The question is which biaxial strain in the (010) plane gives ZnSiN2 (Pna2_1) a mean nearest-neighbour distance of 1.8375 Å, within a tolerance of 0.0010 Å. Each step is a calculation with PBE, carried out in VASP. Runs are available at -2, -1, 0, +1 and +2 % and at no other settings.

A first calculation at +1 % yields 1.8326 Å. It is known that stretching a crystal usually moves its atoms apart. Since the value found so far is too low, the search shifts accordingly to +2 %, where the result is 1.8371 Å. The run at +2 % gives 1.8371 Å, close enough to 1.8375 Å. The search is complete.